I searched 11 crystals with the Heusler structure for a Fermi velocity of 2.4 ×10⁵ m/s within 0.2 ×10⁵ m/s. The Fermi velocity of each candidate was computed individually with PBEsol in ABINIT.

Earlier calculations provide the following values of the volume per atom for the candidates.

```
candidate  volume per atom (Å³)
Ag2PdSn                  17.350
Al2CoAu                  13.545
MgInNi2                  14.207
TiAlNi2                  12.372
YInCu2                   17.481
TaCuRu2                  13.981
LuPd2Pb                  18.918
TiTaRu2                  14.853
AlRu2Mo                  13.888
LuInPd2                  18.077
AlCu2Ru                  12.572
```

Earlier results for crystals with the Heusler structure show that those with a larger volume per atom mostly have a higher Fermi velocity, and I used this to guide the choice.

I began with TiTaRu2, which gave 3.3 ×10⁵ m/s. This is too high, so I turned to a crystal with a smaller volume per atom: AlRu2Mo, whose volume per atom is 13.888 Å³. It gave 2.5 ×10⁵ m/s. This crystal is the one that was sought, and the search ended after two runs.